Searching among crystals with the antifluorite structure that contain platinum for a prescribed elastic constant C12

We seek, among 8 crystals with the antifluorite structure that contain platinum, a crystal with an elastic constant C12 of 149 GPa to within 3 GPa. Each candidate is calculated in turn with PBEsol, using VASP 6.6.1.

Earlier calculations provide the volume per atom for every candidate, as collected below.

| candidate | volume per atom (Å³) |
|---|---|
| Ga2Pt | 17.3 |
| Mg2Pt | 20.0 |
| Cd2Pt | 21.2 |
| Ti2Pt | 18.4 |
| In2Pt | 21.6 |
| Cu2Pt | 15.5 |
| Al2Pt | 17.1 |
| K2Pt | 35.0 |

Earlier results for crystals with the antifluorite structure that contain platinum show that those with a larger volume per atom mostly have a lower elastic constant C12. This guides the choice among the candidates.

For the first candidate, Al2Pt, the elastic constant C12 is found to be 116 GPa. Being too low, this points towards a smaller volume per atom. The candidate Cu2Pt, with a volume per atom of 15.5 Å³, gives 148 GPa. The value lies within the tolerance, so this is the crystal the search was meant to find.